Finding a crystal with a set ionisation energy among films that contain strontium

Our task is to find, among 8 films that contain strontium, a crystal whose ionisation energy is 2.8 eV, within 0.1 eV. Each candidate is calculated in turn with PBEsol, using ABINIT. For each candidate, the table lists the band gap from earlier calculations.

```
candidate         crystal structure                     film  band gap (eV)
Sr2MgH5Cl(10-10)                  –   9 Å, Cl at the surface          2.120
SrCa2O3(001)                      –  14 Å, Sr at the surface          1.966
Sr2MgH5I(10-10)                   –    9 Å, I at the surface          1.829
BaSrH2Cl2(100)                    –   9 Å, Sr at the surface          3.849
Sr2MgH5Br(10-10)                  –   9 Å, Br at the surface          2.022
SrSnO2(010)                  P2_1/m                    6.6 Å          2.114
CsSrBr3(001)                   Pnma                    8.1 Å          4.172
Sr2MgH6(10-10)                    –    9 Å, H at the surface          1.542
```

We let earlier results for films that contain strontium guide the choice. In those, a larger band gap mostly came with a higher ionisation energy. Our first candidate, SrCa2O3(001), has an ionisation energy of 3.0 eV. Since we are above the target, we choose a crystal with a smaller band gap. Sr2MgH5I(10-10), at 1.829 eV, gives 5.0 eV. The value for Sr2MgH5I(10-10) lies further from the target, which the rule of thumb did not predict. So the band gap is not all that matters, and we go on. Since we are above the target, we choose a crystal with a smaller band gap. Sr2MgH6(10-10), at 1.542 eV, gives 2.8 eV. This value is within the tolerance, so this crystal is the one we wanted.